Pressure needed to reach a target mean nearest-neighbour distance in ZnPt (P4/mmm)

For ZnPt (P4/mmm), the question is which pressure gives a mean nearest-neighbour distance of 2.5933 Å, within 0.0010 Å. Calculations with LDA, run in GPAW, are used to answer it. Calculations are available only at the following settings: 0, 2.5, 5 and 7.5 GPa.

The search starts at 0 GPa, and the value there is 2.6224 Å. Because pressure usually brings the atoms closer together, a result that is too high tells us which side to search on. The next run uses 5 GPa and gives 2.6030 Å. The last two results, joined by a straight line, reach the target at about 7.5 GPa. Taking the nearest available setting, 7.5 GPa, gives 2.5940 Å. The run at 7.5 GPa gives 2.5940 Å, which meets the target. In total the search needed three runs.